### Finding the strain along [100] under uniaxial stress that gives Al2GaB2As5 (Imm2) a specified maximum zone-centre phonon frequency without LO shift

This problem asks for the strain along [100] under uniaxial stress that brings the maximum zone-centre phonon frequency without LO shift of Al2GaB2As5 (Imm2) to 628 cm⁻¹, within 1 cm⁻¹. Each run is an r2SCAN calculation in the unnamed plane-wave code. Only the settings -3, -2, -1 and 0 % are available for the runs.

The initial calculation at -1 % yields 618 cm⁻¹. The value is too low, and with only one run the direction is undetermined. The second run, at -3 %, gives 628 cm⁻¹. This lies within the tolerance of the target value, and no further runs are needed.